The question is which biaxial strain in the (0001) plane gives LiTaO3 (R3c) a band gap of 3.870 eV, allowing 0.006 eV. It is settled by PBE calculations in VASP. The geometries used here come from an earlier relaxation with PBEsol. The data cover the settings -1.2, 0, +1.2 and +2.4 % and no others.

The first run, at 0 %, gives 3.832 eV. Since one run cannot show the direction, a second is made at +2.4 % after this low value. It returns 3.742 eV. A straight line through the last two runs reaches the target at about −1.0 %. The nearest available setting is −1.2 %, which gives 3.869 eV. Here the result is close enough to 3.870 eV to fall within the tolerance, which ends the search.